Among 12 crystals of space group P-43m, we look for one whose density is 6.76 g/cm³, allowing 0.30 g/cm³. Each candidate's density is calculated in turn using PBEsol in VASP.

The following list gives the known mean atomic mass for all candidates.

```
candidate    mean atomic mass (u)
Ti4H7F                      18.13
Al3GaSb4                    79.71
Al3BN4                      18.47
Ti4Pt4Sn3Pb                127.93
InB3As4                     55.87
Li4Zn4P3N                   33.02
La4ZnAs4O                   93.67
Hf4PdPt3Ge4                141.34
InB3Sb4                     79.29
InB3P4                      33.89
In4SbN3                     77.88
BeCd3Se4                    82.77
```

Within crystals of space group P-43m, those with a higher mean atomic mass have in earlier results mostly shown a higher density, so the mean atomic mass serves as a guide when choosing among the candidates.

The first candidate is InB3P4, whose density comes out at 3.85 g/cm³. The value is too low. A higher mean atomic mass should help, so we take In4SbN3, whose mean atomic mass is 77.88 u, and obtain 6.67 g/cm³. This is the crystal we were looking for, so the search ends here after two runs.